To find a maximum atomic spin moment of 4.7 μB, within 0.2 μB, among 9 crystals that contain platinum, we evaluate the candidates one at a time with PBE+U in VASP. Earlier calculations give the volume per atom of each candidate, as the table below lists.

| candidate | volume per atom (Å³) |
|---|---|
| Gd2Pt3Si2 (Pbam) | 18.3 |
| Ca3MnPtO6 (R-3c) | 12.7 |
| GdPt3Ge (P4/nmm) | 18.9 |
| MnPtF4 (I4/mcm) | 13.0 |
| MgCoPtO4 (Imma) | 11.3 |
| EuGa6Fe2Pt4 (Immm) | 16.4 |
| Cr2FePtO6 (Cmmm) | 11.1 |
| Gd3InAu2Pt (Pnma) | 23.9 |
| LiCrPtF6 (P-31c) | 12.3 |

For crystals that contain platinum, earlier results link a larger volume per atom to a larger maximum atomic spin moment in most cases, and the search relies on this link. A calculation for GdPt3Ge, the first candidate, yields 6.9 μB. Too high, so we pick a crystal with a smaller volume per atom. The choice is MnPtF4, at 13.0 Å³, which gives 4.7 μB. With this result, the search has found the crystal it looks for.